Target: a bulk modulus of 105 GPa, within 7 GPa, from a pool of 13 crystals that contain zinc. Each run covers one candidate, using SevenNet-l3i5+D3(BJ) in SevenNet 0.13.0.

The table below lists the formation energy for each candidate, as known from earlier calculations.

| candidate | structure | formation energy (eV/atom) |
|---|---|---|
| ZnHgTeSe | R3m | -0.314 |
| Sc3Zn2AlO8 | R-3m | -2.867 |
| MgZn3Se4 | Cm | -0.790 |
| Zn2Al2Se5 | P-3m1 | -0.657 |
| Zn4SiSnO8 | I-4 | -1.720 |
| Mg2Zn6TeSeS6 | Cm | -0.875 |
| MgZnGe2O6 | Pmc2_1 | -1.848 |
| Zn2PBr | P3m1 | -0.421 |
| ZnSiN2 | R3m | -0.624 |
| MgZnSi2O6 | Pmc2_1 | -2.414 |
| ZnHgSe2 | P6_3mc | -0.380 |
| ZnSiO3 | Cm | -2.022 |
| Zn2Cd2TeSe2S | R3m | -0.549 |

Among crystals that contain zinc, a higher formation energy has mostly gone with a lower bulk modulus in earlier results, and the search uses this as a guide.

We start with Sc3Zn2AlO8, which gives 158 GPa. Above target, so we choose a higher formation energy. MgZnSi2O6 (-2.414 eV/atom) gives 256 GPa. With MgZnSi2O6, the value moved away from the target despite the rule of thumb. Since formation energy does not settle it alone, the search continues. With the result too high, we turn to Zn2Al2Se5, which has a higher formation energy (-0.657 eV/atom). Result: 38 GPa. Below target, so we choose a lower formation energy. Zn4SiSnO8 (-1.720 eV/atom) gives 109 GPa. With this result, the crystal that was looked for is found after four runs.